Search over the share of Ge replaced by Ti for GeO2 (rutile), target lattice parameter a 4.4862 Å, tolerance 0.0080 Å. Method PBE, program GPAW. Available settings for the runs: 0, 25, 50, 75 and 100 %. No other values can be run.

Initial setting 75 %. Result: 4.6061 Å. Above target. To find the direction, a second run at 50 %: 4.5521 Å.

The last two runs, joined by a straight line, put the target near 19 %. At 25 %, the nearest setting, the result is 4.5275 Å. Still short of the target. Next run further on, at 0 %: 4.4877 Å. That meets the target 4.4862 Å within tolerance. Search stopped after four runs.

All runs described above are listed below in the order they were made.

```json
[
  {"share replaced (%)": 75, "a (Å)": 4.6061},
  {"share replaced (%)": 50, "a (Å)": 4.5521},
  {"share replaced (%)": 25, "a (Å)": 4.5275},
  {"share replaced (%)": 0, "a (Å)": 4.4877}
]
```